Matching a desired transverse speed of sound across crystals of space group P4/mmm

The aim was to identify, among 12 crystals of space group P4/mmm, a crystal whose transverse speed of sound is 3.970 km/s to within 0.070 km/s, with each candidate calculated in turn by PET-OMat-S in UPET 0.3.1. From earlier calculations, the volume per atom is available for all candidates. These values are listed below.

| candidate | volume per atom (Å³) |
|---|---|
| CaYFe2O5 | 12.60 |
| LaSnPb2 | 29.92 |
| TaNbSi2 | 17.21 |
| Ta3AlRu2 | 16.44 |
| NiPt2Re | 14.35 |
| Ba2ScTaO6 | 14.41 |
| ZrWC2 | 11.56 |
| ZrHfN2 | 11.89 |
| FeNi6Pt | 11.56 |
| FeNiIr2 | 12.95 |
| Mn2CdSi | 14.03 |
| GeSnTeS | 26.92 |

For crystals of space group P4/mmm, earlier results indicate that the transverse speed of sound is mostly lower where the volume per atom is larger. We use this to guide the choice.

Calculated first, FeNiIr2 has a transverse speed of sound of 2.788 km/s. Since the result falls short of the target, we moved to a smaller volume per atom and calculated ZrWC2 (11.56 Å³), obtaining 3.978 km/s. Since this lies within the tolerance, this crystal is the one that was looked for, and two runs were needed in all.